Aim: find the pressure at which SiGeO4 (Cmmm) has a lattice parameter c of 2.7783 Å, within 0.0009 Å, using SevenNet-l3i5 in SevenNet 0.13.0. Calculations can be done at 0, 2, 4, 6 and 8 GPa and at no other settings.

The first run, at 0 GPa, gives 2.7918 Å. Because pressure usually shortens the lattice parameters, a value that is too high points to 4 GPa as the next setting. It gives 2.7831 Å. The linear estimate from the last two runs is about 6.2 GPa, so the next run is at 6 GPa, the nearest setting: 2.7788 Å. This meets the target of 2.7783 Å within tolerance, and no further runs are needed.